We ask at which biaxial strain in the (001) plane the mean nearest-neighbour distance of LaAl2Co (Cmmm) reaches 2.6226 Å within 0.0008 Å, and answer this with PBEsol calculations in SIESTA 5.4.2. We compute this quantity only at 0, +1, +2 and +3 %.

We start at +3 % and obtain 2.6382 Å.
So far the value is too high. The known trend that stretching a crystal usually moves its atoms apart points toward +2 %, and the run there produces 2.6348 Å.
Moving further, to 0 %, gives 2.6225 Å, as the previous step went the right way but stopped short of the target.
The result meets the tolerance, and no further runs are needed.
An interpolation between the calculated points reaches 2.6226 Å exactly at about +0.02 %.